Which of 10 crystals that contain gallium has a shear modulus of 67.4 GPa, within 3.0 GPa? The shear modulus is calculated with PBE in the unnamed code, one candidate at a time. Values of formation energy, known from earlier calculations, are as follows for each candidate.

| candidate | structure | formation energy (eV/atom) |
|---|---|---|
| Ga2CdO4 | spinel | -1.62 |
| AlGaIn2As4 | P3m1 | -0.29 |
| AlGaCu2O4 | P-3m1 | -1.66 |
| Al3GaIn2N6 | P3m1 | -0.62 |
| AlGa3O6 | R3 | -2.09 |
| GaInAsN | I2_12_12_1 | 0.03 |
| Al3Ga2InP6 | Cm | -0.49 |
| GaIn4Bi5 | I-4m2 | 0.02 |
| GaInAg2O4 | P-6m2 | -1.08 |
| LiGaAsCl | I2_12_12_1 | -0.75 |

For crystals that contain gallium, earlier results suggest that a higher formation energy usually comes with a lower shear modulus, so the choice follows that trend. The search begins with AlGa3O6, and the result is 97.9 GPa. This is too high, so a crystal with a higher formation energy is taken next: GaInAg2O4, with -1.08 eV/atom. It gives 34.4 GPa. A straight line through the last two results puts the target at a formation energy of about -1.60 eV/atom. Of the remaining candidates, Ga2CdO4 comes nearest (-1.62 eV/atom) and gives 54.3 GPa. A candidate with a lower formation energy should bring the value up. The next one is AlGaCu2O4, whose formation energy is -1.66 eV/atom, and it gives 68.1 GPa. This crystal is the one sought, and the search ends.